The mean nearest-neighbour distance of Li2NbBiO6 (P4/m) is to be brought to 2.02 Å, within 0.01 Å, by choosing the pressure. Each run is a PBEsol calculation in Quantum ESPRESSO. Restrict the search to 0, 4, 8 and 16 GPa, since these are the only settings at which runs can be carried out.

We start at 0 GPa and obtain 2.07 Å. So far the result is too high, and pressure usually brings the atoms closer together. This points to 8 GPa, where we obtain 2.04 Å. A straight line through the last two runs reaches the target at about 13.3 GPa. The nearest available setting is 16 GPa, which gives 2.01 Å. This falls within the tolerance, which ends the search.